This search asks which of 15 films that contain aluminium has an electron affinity of 2.95 eV to within 0.08 eV. Candidates are calculated one by one with HSEsol, using VASP. We took the structures as relaxed with PBE and did not relax them again. From earlier calculations, the candidates have the following band gaps.

```json
[
  {"candidate": "Al2AsP(11-20)", "crystal structure": "R3m", "film": "4.0 Å", "band gap (eV)": 2.8},
  {"candidate": "AlAs(110)", "crystal structure": "zinc blende", "film": "6.1 Å", "band gap (eV)": 0.9},
  {"candidate": "AlGa2As3(100)", "crystal structure": "I-4m2", "film": "8.1 Å", "band gap (eV)": 1.8},
  {"candidate": "Al2PN(11-20)", "crystal structure": "P3m1", "film": "5.2 Å", "band gap (eV)": 2.2},
  {"candidate": "AlGaSbAs(11-20)", "crystal structure": "P3m1", "film": "8.5 Å", "band gap (eV)": 1.7},
  {"candidate": "Al5As3P2(11-20)", "crystal structure": "R3m", "film": "8.0 Å", "band gap (eV)": 1.9},
  {"candidate": "GaAlAs2(11-20)", "crystal structure": "R3m", "film": "6.1 Å", "band gap (eV)": 0.9},
  {"candidate": "Sc2AlN3(10-10)", "crystal structure": "P-3m1", "film": "13.4 Å", "band gap (eV)": 1.8},
  {"candidate": "LaAlCu2O4(11-20)", "crystal structure": "–", "film": "8 Å, Al at the surface", "band gap (eV)": 3.5},
  {"candidate": "Al2SbAs(11-20)", "crystal structure": "P3m1", "film": "8.4 Å", "band gap (eV)": 1.9},
  {"candidate": "YScAlInN4(010)", "crystal structure": "Cm", "film": "8.8 Å", "band gap (eV)": 2.2},
  {"candidate": "Al2CS(11-20)", "crystal structure": "R3m", "film": "6.9 Å", "band gap (eV)": 1.9},
  {"candidate": "Al5SbAs3P(010)", "crystal structure": "Imm2", "film": "4.1 Å", "band gap (eV)": 2.1},
  {"candidate": "MgAlGaO4(11-20)", "crystal structure": "R3m", "film": "7.9 Å", "band gap (eV)": 3.9},
  {"candidate": "AlN(10-10)", "crystal structure": "wurtzite", "film": "8.1 Å", "band gap (eV)": 3.7}
]
```

For films that contain aluminium, earlier results suggest that as the band gap rises, the electron affinity tends to fall. That helps in choosing which candidate to try.

We start with AlN(10-10), which gives 2.84 eV. The result is below the target. Next is LaAlCu2O4(11-20), with a smaller band gap of 3.5 eV, which gives 2.86 eV. Since the value is too low, we move to Al2AsP(11-20), which has a smaller band gap (2.8 eV). The result is 3.55 eV. We did not find the crystal we were looking for. The results and the guiding rule narrow the band gap down to the range from 2.8 eV to 3.5 eV, yet no untried candidate on our list sits inside it. Of everything computed, LaAlCu2O4(11-20)'s value of 2.86 eV came closest.